Which number of layers gives ZrCl2 (R3m) a band gap of 1.435 eV, to within 0.010 eV? HSE06@PBE runs in GPAW 26.7.0 settle this. Relaxation of the structures was done first, with PBE+D3(BJ). Only the settings 1, 2, 3 and 5 layers are available for runs.

At 5 layers the first run gives 1.333 eV.
Since the first run sat at one end of the range and came out too low, only the settings on the opposite side are left. 3 layers is next and gives 1.397 eV.
Not far enough yet. At 2 layers, further in the same direction, the result is 1.440 eV.
The run at 2 layers gives 1.440 eV and meets the target. In all, three runs were needed.